# Finding the pressure that gives CaNiO2 (P4/mmm) a chosen volume per atom

Calculations with PBEsol in VASP are used to answer one question: at which pressure does CaNiO2 (P4/mmm) reach a volume per atom of 10.3 Å³, within 0.1 Å³? Runs can only be made at 0, 4, 8 and 12 GPa.

The search begins at 4 GPa, and this run gives 10.8 Å³.
Here the result is too high. Since pressure lowers the volume per atom, we can tell where to look rather than guess. The next run uses 12 GPa, and it yields 10.3 Å³.
That is close enough to 10.3 Å³, and we can stop here.